## Tuning the volume per atom of K2S3 (Cmc2_1) by share of S replaced by Se

K2S3 (Cmc2_1): which share of S replaced by Se gives a volume per atom of 30.749 Å³, to within 0.200 Å³? Calculations with PET-MAD-S 1.6 in UPET 0.3.1 should answer this. Calculations are limited to the settings 0, 33.3, 50 and 83.3 %.

Run 1, at 50 %, gives 29.673 Å³. That is below the target. With only one point the direction is unclear, so a second run at 33.3 %, giving 28.114 Å³.

Since the last step went away from the target, the next run is at 83.3 %, on the other side. It gives 30.800 Å³. That meets the target of 30.749 Å³ within tolerance. No further runs needed.